**Finding the pressure that gives Cd2Si2P3I3 (Cm) a set volume per atom**

For Cd2Si2P3I3 (Cm), the pressure that gives a volume per atom of 24.97 Å³, within 0.10 Å³, is sought with rev-vdW-DF2 calculations in VASP 6.6.1. Only the settings 0, 1, 2 and 4 GPa are available for runs.

Starting at 1 GPa gives 24.11 Å³. It is known that pressure lowers the volume per atom. With the current value too low, the next setting is 0 GPa, giving 25.01 Å³. That meets the target of 24.97 Å³ within tolerance. The search stops here, after two runs. Between runs, interpolation places exactly 24.97 Å³ near 0.04 GPa.